The task is to find, among 12 crystals of four elements, a crystal whose effective hole mass is 1.370 mₑ within 0.100 mₑ. We use MS2 in VASP 6.6.1 and calculate one candidate after the other. Before these calculations, all structures were relaxed with r2SCAN. Earlier calculations give the band gap of each candidate, listed in the table below.

| candidate | structure | band gap (eV) |
|---|---|---|
| Cs2Pb2Br3Cl3 | Pmm2 | 2.002 |
| Zn4Te2SeS | P3m1 | 0.596 |
| AlGa2SbAs2 | Cm | 0.958 |
| ZrHf2TiO8 | C2/m | 2.879 |
| ZrHfTi2O8 | Pm | 3.471 |
| RbSn2Sb3O12 | R-3 | 2.164 |
| AlAgSnTe4 | I-4 | 0.890 |
| Mg2PbSe2S | Cmc2_1 | 2.341 |
| RbSn2N3O12 | R-3 | 3.163 |
| MgCd6Te6Se | Cm | 1.090 |
| MgPbSeS | P-6m2 | 0.871 |
| NaLiB2C2 | P-6m2 | 1.291 |

Earlier results for crystals of four elements show that those with a larger band gap mostly have a larger effective hole mass. We use this to guide the choice.

We start with ZrHfTi2O8. Its effective hole mass is 1.895 mₑ.

We need a lower result, which points to a smaller band gap. RbSn2N3O12, with 3.163 eV, gives 2.793 mₑ.

RbSn2N3O12 does not follow the rule of thumb and moves us away from the target. The band gap is only a rough guide, so we carry on. Since we are above the target, we move to a smaller band gap and try RbSn2Sb3O12, with a band gap of 2.164 eV. This gives 6.237 mₑ.

This goes against the rule of thumb: RbSn2Sb3O12 takes us further from the target. Clearly the band gap is not the only factor, and the search goes on. Since we are above the target, we move to a smaller band gap and try Zn4Te2SeS, with a band gap of 0.596 eV. This gives 0.305 mₑ.

From a linear estimate based on the last two runs, the target should lie at a band gap near 0.878 eV. The closest candidate left is MgPbSeS, with 0.871 eV. Its result is 0.345 mₑ.

Since we are below the target, we move to a larger band gap and try NaLiB2C2, with a band gap of 1.291 eV. This gives 1.345 mₑ.

We are within the tolerance now, so the search stops here with this crystal after six runs.